# Control of the density of W4Te3Se5 (P3m1) by strain along [1-100] under uniaxial stress

We searched for the strain along [1-100] under uniaxial stress at which the density of W4Te3Se5 (P3m1) equals 9.907 g/cm³ to within 0.007 g/cm³. All runs used PBE+D3(BJ) as implemented in GPAW. The accessible settings are restricted to -1.5, -1, -0.5 and 0 %.

At −1 %, the first calculation gave 9.885 g/cm³.

So far the result is too low. It is known that stretching a crystal usually lowers its density. The search therefore moves to −1.5 %. There the value is 9.919 g/cm³.

The search ends without a suitable setting. The neighbouring settings −1.5 % and −1 % bracket the target of 9.907 g/cm³. Both results lie outside the tolerance. The nearer result is 9.919 g/cm³, obtained at −1.5 %. Linear interpolation places the target at about −1.32 %.